### Matching a target longitudinal speed of sound within a set of crystals of two elements

Which of 11 crystals of two elements has a longitudinal speed of sound of 6.6 km/s, within 0.2 km/s? To find out, we calculate the longitudinal speed of sound for one candidate after another with SevenNet-0 in SevenNet 0.13.0.

For each candidate, the mean nearest-neighbour distance is known from earlier work, and the table below summarises it.

```
candidate,structure,mean nearest-neighbour distance (Å)
TiCu,C2/m,2.48
Ag5Au4,I4/mmm,2.93
MnFe6,C2/m,2.42
Nb2Se5,I4/mmm,2.47
CrB2,P6/mmm,1.90
Si3Ge,P-4m2,2.38
Ni2Ru3,P4/mmm,2.60
Mn2Mo,P6_3/mmc,2.45
V3Sb7,Im-3m,2.83
SiO2,P6_222,1.62
Ta6Nb,R-3,2.87
```

Earlier results for crystals of two elements show that those with a larger mean nearest-neighbour distance mostly have a lower longitudinal speed of sound, and this guides which candidate to try next. The search begins with Nb2Se5, at 4.5 km/s. Because the result is too low, we choose CrB2 next, whose mean nearest-neighbour distance of 1.90 Å is smaller. Its value is 8.1 km/s. That is too high, so a crystal with a larger mean nearest-neighbour distance is next: Si3Ge, whose mean nearest-neighbour distance is 2.38 Å. It gives 6.6 km/s. This crystal therefore fulfils the search, which ends after three runs.